Data on ZrSn2S6 (single layer): ionisation energy versus biaxial strain in its plane

Calculations with PBE in ABINIT 10.8.3 were used to determine at which biaxial strain in its plane the ionisation energy of ZrSn2S6 (single layer) comes to 6.68 eV, within 0.01 eV. Runs are available at -1, -0.5, 0, +0.5 and +1 % and at no other settings, which means the setting in question can only be one of these.

At 0 %, the first value obtained is 6.65 eV. Since the value is too low and one run cannot indicate the direction, a second calculation is carried out at +1 %, with a result of 6.70 eV. A straight line through the last two runs reaches the target at about +0.60 %, so the nearest available setting, +0.5 %, is taken next and gives 6.68 eV. This satisfies the tolerance, and the search is complete.